Using r2SCAN in VASP 6.6.1, we calculate the formation energy of 15 crystals that contain zirconium one by one until a value of -2.7727 eV/atom, within 0.1000 eV/atom, is found.

The mean nearest-neighbour distance of each candidate is known from earlier calculations and is listed in the following table.

```
candidate    structure  mean nearest-neighbour distance (Å)
ZrO2              C2/m                                 2.01
ZrTiSe4           Imma                                 2.60
CaZrAl2O6          R32                                 1.93
Zr2NbAlO8          I-4                                 1.89
Zr2P2S           P-3m1                                 2.62
ZrTi3Pd4Sn4      P-43m                                 2.68
ZrSnO4          I4_1md                                 2.07
Zr4Al3C6      P6_3/mmc                                 2.17
ZrTiSi2N4O2         P1                                 1.71
ZrWSn2S8          C2/m                                 2.48
SrCaZrHfO6       F-43m                                 2.22
Zr2Ta4WC7           Cm                                 2.22
ZrHfSiSnO8        Pmm2                                 1.84
Zr10AlSi6Sn      P-31m                                 2.77
Zr2HfTa5Si4       Cmm2                                 2.65
```

Earlier results for crystals that contain zirconium show that those with a larger mean nearest-neighbour distance mostly have a higher formation energy. This tendency guides the choice among the candidates.

We start with Zr2Ta4WC7, which gives -0.7247 eV/atom.

The value exceeds the target, so we turn to a smaller mean nearest-neighbour distance and calculate ZrHfSiSnO8 (1.84 Å), which yields -3.0143 eV/atom.

From the last two results, a linear estimate suggests a mean nearest-neighbour distance of about 1.88 Å. We therefore calculate Zr2NbAlO8, whose mean nearest-neighbour distance of 1.89 Å is the closest left, and obtain -3.4434 eV/atom.

The calculation for Zr2NbAlO8 does not follow the rule of thumb, since the result moves away from the target. Other factors besides the mean nearest-neighbour distance matter, so we continue. Since the result is too low, the next candidate should have a larger mean nearest-neighbour distance. We choose ZrSnO4, with 2.07 Å, and obtain -2.7870 eV/atom.

This crystal is therefore the one that was sought, and the search ends after four runs.